We wanted to find the biaxial strain in the (001) plane at which AlGa4InSb6 (Cm) had a mean nearest-neighbour distance of 2.682 Å, give or take 0.003 Å. For that we ran PET-OMat-S in UPET. Only the settings -3, -1.5, 0, +1.5 and +3 % are admissible for the calculations.

We opened with a run at 0 %. It returned 2.703 Å. At this point the value was too high. We knew that stretching a crystal usually moves its atoms apart, so we moved to -3 %, which gave 2.666 Å.

The linear estimate from the last two runs put the target at about -1.7 %, so we went to -1.5 %, the nearest available setting. That gave 2.684 Å. That was within the tolerance, so we stopped there.